Among 12 crystals of three elements, one with a band gap of 5.20 eV, within 0.20 eV, was sought by calculating candidates in sequence with VASP 6.6.1 and r2SCAN. The formation energy of each candidate is known from earlier calculations and is listed in the following table.

```
candidate,formation energy (eV/atom)
Pd4SiGe3 (Pm),-0.446
Zr3HfGa2 (Fmm2),-0.519
Sc7AlN8 (Fmm2),-1.982
Ca2HfSe4 (I4/mmm),-1.695
Ca3ZnF8 (Pm-3m),-3.784
Ba2AgSb (Heusler),-0.865
YIn4N5 (I4/mmm),-0.360
WSiC2 (R3m),0.245
Ca2BrN (R-3m),-1.700
NbMoC (P4/nmm),-0.476
ZrHf3Re8 (P3m1),-0.453
HfSiO4 (P321),-3.244
```

For crystals of three elements, earlier results indicate that the band gap is mostly smaller where the formation energy is higher. I chose the candidates accordingly.

A first calculation for Ba2AgSb gave 0.46 eV. This is too low, so I turned to a crystal with a lower formation energy: Ca3ZnF8, whose formation energy is -3.784 eV/atom. It gave 5.83 eV. From the last two results, a linear estimate pointed to a formation energy of about -3.442 eV/atom. Among the remaining candidates, HfSiO4 was closest, with -3.244 eV/atom, and its result was 5.11 eV. With this result inside the tolerance, this crystal is the one sought, found after three runs.